## Protocol: setting the band gap of HgSe (zinc blende) through the thickness of a film with (110) faces

We look for the thickness of a film with (110) faces that brings the band gap of HgSe (zinc blende) to 0.295 eV within 0.040 eV, calculating with PBE in Quantum ESPRESSO. We can perform runs at 4.4, 6.6, 8.9 and 11.1 Å, but at no other settings.

We begin at 6.6 Å, which yields 0.639 eV.

The result exceeds the target. With only one run the direction is unclear, so 11.1 Å is tried as a second point and gives 0.288 eV.

The deviation from the target is now within the tolerance. The search therefore ends after two runs.